A target band gap among crystals of three elements

Question: which of 8 crystals of three elements has a band gap of 1.38 eV, within 0.10 eV? We calculate the band gap with LDA in GPAW, one candidate at a time. The geometries come from an earlier relaxation with PBE, not from the method used for the values.

For each candidate we already have the mean atomic mass:

| candidate | structure | mean atomic mass (u) |
|---|---|---|
| Ge3Sn8C3 | Cm | 85.97 |
| Tl5AgSe3 | P-62m | 151.85 |
| GaAlP2 | R3m | 39.66 |
| HfSiO4 | F-43m | 45.10 |
| CsMgI3 | P6_3/mmc | 107.58 |
| Cu3AuSn4 | P-3m1 | 107.81 |
| HfTiSi2 | Cmmm | 70.63 |
| GaInO3 | R3c | 46.51 |

Earlier results for crystals of three elements show that those with a higher mean atomic mass mostly have a smaller band gap. That guides the choice here.

The first crystal calculated is HfSiO4. Result: 4.69 eV. Above target. Next is Cu3AuSn4, with a higher mean atomic mass of 107.81 u. Result: 0.00 eV. Linear estimate from the last two results: a mean atomic mass of about 89.36 u. The closest remaining candidate is Ge3Sn8C3 (85.97 u). Result: 0.00 eV. Too low, so we go to a lower mean atomic mass: GaInO3 (46.51 u), which gives 1.38 eV. That matches the target of 1.38 eV, so this crystal is the one, found after four runs.